At which biaxial strain in the (0001) plane does the volume per atom of NiO (R-3m) come to 8.950 Å³, within 0.020 Å³? We determine this with rigid-ion Morse in LAMMPS. Only the settings -3, -2, -1 and 0 % are open to calculation.

The search begins at 0 %, where the result is 9.193 Å³. The current result is too high. It is known that stretching a crystal usually gives it more volume. The search accordingly steps to -2 %, where the value becomes 8.946 Å³. This meets the target: at -2 %, the result is 8.946 Å³, after two runs in total.